The question addressed here is which pressure yields a lattice parameter a of 5.6017 Å for SrSc2NbO6 (R32), within 0.0030 Å. It is answered by PBEsol calculations in Quantum ESPRESSO 7.5. Runs are possible at 0, 1.5, 3, 4.5 and 6 GPa only, and no other settings were considered.

The first calculation, at 0 GPa, gives 5.6300 Å.

The last value was found to be too high. This points to the side of 3 GPa, because pressure usually shortens the lattice parameters, and a value of 5.6008 Å was obtained with that setting.

This is within the tolerance of the target, 5.6017 Å, and the search was ended after two runs.